Which strain along [001] under uniaxial stress gives Sr2NbAlO6 (P4/mmm) the density I want

Goal: a density of 5.326 g/cm³ for Sr2NbAlO6 (P4/mmm), within 0.006 g/cm³, by adjusting the strain along [001] under uniaxial stress. Calculations: SevenNet-l3i5+D3(BJ), SevenNet 0.13.0. Runs are possible at -2, -1, 0, +1 and +2 % and at no other settings.

I began with 0 % and got 5.298 g/cm³. The result so far is too low. Since stretching a crystal usually lowers its density, I moved to -1 %, which gives 5.327 g/cm³. That is close enough to 5.326 g/cm³, so I ended the search here.